This experiment determines, with PET-OMat-S in UPET, the strain along [001] under uniaxial stress at which NaGa4 (I4/mmm) has a minimum optical phonon frequency within 0.50 cm⁻¹ of 55.87 cm⁻¹. The available settings are limited to -0.5, 0, +0.5 and +1 %, and each run uses one of these.

An initial run at 0 % returns 52.19 cm⁻¹. This is too low. As the direction is not yet known, a second run is made at -0.5 %, giving 48.69 cm⁻¹. The last two runs, joined by a straight line, place the target at about +0.53 %. At +0.5 %, the nearest setting available, the result is 55.69 cm⁻¹. This meets the target of 55.87 cm⁻¹ within the tolerance, and the search stops here.